### TiN (rock salt): the strain along [001] under uniaxial stress that gives the wanted transverse strain

At which strain along [001] under uniaxial stress does the transverse strain of TiN (rock salt) come to -0.203 %, within 0.050 %? This is determined with LDA in SIESTA 5.4.2. Calculations are available for -3, -1.5, +1.5 and +3 % only.

At -3 %, the first run yields 0.526 %.

The result is too high, and a crystal that is stretched in one direction usually shrinks across it. The next setting is therefore +1.5 %, for which -0.207 % is obtained.

This is within the tolerance, and the search is ended.

For exactly -0.203 %, interpolation between the runs suggests a setting of about +1.48 %.